A search among crystals that contain strontium for a given formation energy

The task is to identify which of 12 crystals that contain strontium has a formation energy within 0.100 eV/atom of −0.601 eV/atom, calculating the formation energy with r2SCAN in the unnamed code for one candidate at a time.

The candidates and their volumes per atom, as obtained in earlier calculations, are as follows.

```
candidate	structure	volume per atom (Å³)
SrNiO3	P6_3/mmc	11.9
Sr4TaAlO8	C2/m	13.7
Ba3SrH6Se12N2	P-6	24.0
BaSrCo6O8	Immm	13.8
BaSrTiNbO6	F-43m	12.9
SrIrAs	P6_3/mmc	23.2
Sr2NbPbO6	P4/mmm	14.7
SrZnOsO4	I4mm	12.9
Sr2TaAlO6	Fm-3m	11.8
SrZr2PbO6	P4/mmm	14.3
Sr3HfTi2O9	P4/mmm	12.7
SrPdGe3	I4mm	20.7
```

Among crystals that contain strontium, a larger volume per atom has mostly gone with a higher formation energy in earlier results, and the search uses this as a guide. We start with BaSrTiNbO6: −3.286 eV/atom. Too low. Next is SrIrAs, whose volume per atom is larger at 23.2 Å³. Result: −0.808 eV/atom. The result falls short of the target. Moving to a larger volume per atom, we take Ba3SrH6Se12N2 (24.0 Å³), which gives −0.591 eV/atom. With this result the crystal in question is found, after three runs.